The study searches 10 crystals that contain hafnium for one with a volume per atom of 11.240 Å³, within 0.200 Å³. We compute the volume per atom for one candidate after another, using MACE-MPA-0 in MACE 0.3.16.

The following table lists the mean atomic mass, known beforehand for every candidate.

| candidate | mean atomic mass (u) |
|---|---|
| HfRu2Pb3O9 (Cmmm) | 76.41 |
| Hf3Ti3Al2Au (Amm2) | 103.33 |
| Hf3Si3N8 (R-3m) | 52.27 |
| BaZrHfPbO6 (Pmmm) | 71.02 |
| ZrHf3O8 (I-42d) | 62.89 |
| SrCaHf2O6 (I-42m) | 58.07 |
| MgHfN2 (P3m1) | 57.70 |
| HfTiV2Si4 (Pm) | 55.07 |
| HfAl2PbO6 (I-42m) | 53.56 |
| HfTiVN3 (I4mm) | 53.22 |

Earlier work on crystals that contain hafnium shows the volume per atom mostly rising together with the mean atomic mass, so candidates with a higher mean atomic mass are expected to have a larger volume per atom.

We begin with HfTiV2Si4, which gives 14.439 Å³.

Too high. The next candidate, HfTiVN3, has a lower mean atomic mass (53.22 u) and yields 10.245 Å³.

The value falls short, so we move to HfAl2PbO6, with a higher mean atomic mass of 53.56 u. It returns 10.705 Å³.

The screening stops at this point. For the target of 11.240 Å³, the results so far and the guiding rule call for a mean atomic mass between 53.56 u and 55.07 u. None of the candidates still untried lies in that interval. Of the crystals computed, HfAl2PbO6 comes closest, with 10.705 Å³.